At which biaxial strain in the (010) plane does the volume per atom of Ca4GeN4 (P2_1/c) come to 15.071 Å³, within 0.070 Å³? This is determined here by calculations with r2SCAN, carried out in the unnamed plane-wave code. Only the settings -3, -1.5, 0, +1.5 and +3 % were available for the runs.

The search begins at 0 %, with a result of 15.383 Å³. At this point the result is too high. It is known that stretching a crystal usually gives it more volume. This points the search toward −3 %, where the value is 14.709 Å³. A linear estimate from the last two results places the target near −1.4 %, so the next run is at −1.5 %, the closest available setting. It yields 15.042 Å³. The result lies within the tolerance, and the search is complete after three runs.